Screening platinum-doped crystals for a target change in volume per atom

The search covers 13 platinum-doped crystals, and ends when a candidate with a change in volume per atom of -0.552 %, within 0.100 %, is found. Each PBE calculation is done in Quantum ESPRESSO. The distance to the site's neighbours of each candidate, known from earlier calculations, is listed below.

| candidate | crystal structure | defect | mean distance to neighbours (Å) |
|---|---|---|---|
| CoNi3Si4 | R3 | Pt-doped, cell of 32 atoms | 2.52 |
| Al5CuWMo | P4/mmm | Pt-doped, cell of 32 atoms | 2.74 |
| AlFeNiRu | F-43m | Pt-doped, cell of 32 atoms | 2.57 |
| Ti2Al3Ru3 | P-4m2 | Pt-doped, cell of 32 atoms | 2.81 |
| HfNi5 | F-43m | Pt-doped, cell of 24 atoms | 2.46 |
| In2Au | antifluorite | Pt-doped, cell of 24 atoms | 2.81 |
| Co2Ni3Si10 | Immm | Pt-doped, cell of 30 atoms | 2.48 |
| NiRuSi4 | Cmmm | Pt-doped, +3% biaxial strain in the (110) plane, cell of 24 atoms | 2.53 |
| Ag | P6_3/mmc | Pt-doped, cell of 36 atoms | 2.91 |
| Ni | fcc | Pt-doped, cell of 27 atoms | 2.54 |
| LaRu2 | cubic Laves | Pt-doped, cell of 24 atoms | 2.78 |
| Zr2Au | I4/mmm | Pt-doped, cell of 27 atoms | 3.09 |
| TaCo2 | cubic Laves | Pt-doped, cell of 24 atoms | 2.48 |

Earlier results for platinum-doped crystals show that those with a larger distance to the site's neighbours mostly have a smaller change in volume per atom, which guides the choice of candidate. The first calculation, for Pt-doped AlFeNiRu, gives a change in volume per atom of 0.565 %. This is too high, so a crystal with a larger distance to the site's neighbours is tried next: Pt-doped Al5CuWMo, whose distance to the site's neighbours is 2.74 Å. It gives 1.078 %. For Pt-doped Al5CuWMo the result moves away from the target, which shows that the distance to the site's neighbours does not decide everything. As the result is too high, the search moves to a larger distance to the site's neighbours, choosing Pt-doped Zr2Au (3.09 Å). This gives -0.599 %. The search is complete after three runs, as this is the crystal sought.